**Locating a prescribed mean nearest-neighbour distance among crystals of space group R-3m**

Task: among 9 crystals of space group R-3m, find one with a mean nearest-neighbour distance of 2.933 Å (tolerance 0.030 Å). Method: PBEsol, in VASP 6.6.1, one candidate per run. Candidates and their known mean atomic mass:

| candidate | mean atomic mass (u) |
|---|---|
| Y2AlGa2N5 | 41 |
| YAl4N5 | 27 |
| TaNbCo4 | 85 |
| AlCd | 70 |
| Nb4Se3 | 87 |
| GdMg2Pt9 | 163 |
| MgBeSe2 | 48 |
| TlSbSe2 | 121 |
| GeSnSe2 | 87 |

In earlier results for crystals of space group R-3m, the mean nearest-neighbour distance is mostly larger where the mean atomic mass is higher. This is used to select among the candidates.

Starting with GeSnSe2, the mean nearest-neighbour distance comes out as 2.845 Å. The result falls short of the target. Next: TlSbSe2, whose mean atomic mass is higher (121 u). Result: 2.956 Å. This crystal is the one sought, and the search ends.